The lattice parameter b of Mg5PbSe3S3 (Cm) depends on the pressure. Target: 4.071 Å, tolerance 0.010 Å. Each run is a PBEsol calculation in VASP 6.6.1. Runs are possible at 0, 2, 4 and 8 GPa only.

First run, at 0 GPa: 4.192 Å.

The value so far is too high. Since pressure usually shortens the lattice parameters, the next setting is 2 GPa. It gives 4.133 Å.

The last two points, joined by a straight line, hit the target near 4.1 GPa. Next run: 4 GPa. Result: 4.073 Å.

The result is close enough to 4.071 Å. The search ends here, after three runs.